Selecting among crystals that contain phosphorus by shear modulus

Among 10 crystals that contain phosphorus, we searched for one with a shear modulus of 38.6 GPa, within 2.0 GPa, calculating the shear modulus with PET-OMat-S in UPET for one candidate at a time. For each candidate, the formation energy had been obtained in earlier calculations. These values are shown below.

| candidate | structure | formation energy (eV/atom) |
|---|---|---|
| TaNb2WP4 | Amm2 | −0.824 |
| Ga7Sb4P3 | R3m | −0.185 |
| Ga2InP3 | Imm2 | −0.346 |
| In3AsP2 | Pm | −0.228 |
| AlIn5As4P2 | Pmm2 | −0.270 |
| In5As3P2 | Cm | −0.229 |
| Al3In2P5 | R3m | −0.443 |
| Mn3Co3AsP2 | P-6 | −0.518 |
| Mg2Si2As3P | C2 | −0.332 |
| CaHfPN | R3m | −1.310 |

Previous results on crystals that contain phosphorus showed the formation energy and the shear modulus mostly moving in opposite directions, those with a higher formation energy having a lower shear modulus. This guided the search.

The calculation for In5As3P2, the first candidate, yielded 27.8 GPa. The result fell short of the target, so a candidate with a lower formation energy was calculated next. For Mg2Si2As3P, with −0.332 eV/atom, the result was 29.2 GPa. The value lay below the target, and the search moved to a lower formation energy. The candidate Mn3Co3AsP2, with a formation energy of −0.518 eV/atom, gave 81.1 GPa. Drawing a straight line through the last two results gave an estimated formation energy of about −0.366 eV/atom. The closest remaining candidate was Ga2InP3, with −0.346 eV/atom, which gave 40.5 GPa. The search among crystals ended here, as this candidate matched the target within the tolerance.